We determine the biaxial strain in the (0001) plane for which the band gap of MgZnO2 (R-3m) equals 3.554 eV within 0.010 eV, and we do so by running r2SCAN calculations in the unnamed code. The calculations use crystal structures that we relax beforehand with PBEsol. We can only run the calculations at -4.5, -3, -1.5 and 0 %.

At -1.5 %, our first run yields 3.461 eV. This is too low, and one run does not show which way to move, so we make a second run at -4.5 %. It gives 3.613 eV.

We fit a straight line to the last two runs and find the target at roughly -3.3 %. Running at -3 %, the nearest available setting, gives 3.547 eV. Since the value is within the tolerance, the search ends.